## Matching a wanted lattice parameter a within a set of crystals with the wurtzite structure

Using PET-OMat-S in UPET 0.3.1, we calculate the lattice parameter a of 12 crystals with the wurtzite structure one by one until a value of 4.252 Å, within 0.040 Å, turns up. The mean atomic masses of all candidates are available beforehand and listed here:

```
candidate  mean atomic mass (u)
CdS                       72.23
InBi                     161.90
GaAs                      72.32
ZnSe                      72.18
CdTe                     120.00
CdSe                      95.69
CdO                       64.20
MoN                       54.98
SiGe                      50.36
MgSe                      51.64
CdSb                     117.09
LiCl                      21.20
```

Earlier results for crystals with the wurtzite structure show that those with a higher mean atomic mass mostly have a larger lattice parameter a. We use this to guide the choice. Candidate one: SiGe. Result: 3.949 Å. The result is below the target, which points to a crystal with a higher mean atomic mass. For GaAs, with a mean atomic mass of 72.32 u, the value obtained is 4.057 Å. A linear estimate based on the last two results gives a mean atomic mass of about 111.97 u. The closest remaining candidate, CdSb with 117.09 u, gives 4.260 Å. This is the crystal we were looking for, so the search ends here.